This search looked for the share of Cu replaced by Au that gave CsZrCuN2 (P-4m2) a volume per atom of 20.414 Å³, within 0.100 Å³. The volume per atom was calculated with MACE-MPA-0, using MACE 0.3.16. We were able to run the calculations at 0, 33.3, 66.7 and 100 % and at no other settings.

I started at 100 %, which gave 22.339 Å³. The value from the first run was too high, and that run had been made at one end of the range of settings. This left only settings on one side, and of these 66.7 % was run next, giving 21.736 Å³.

The change went the right way but fell short of the target, so I went further, to 33.3 %. It gave 21.088 Å³. The direction was right but the step was too small. A run further on, at 0 %, gave 20.365 Å³. Since this lay within the tolerance, no further runs were needed, and four runs had been made in total.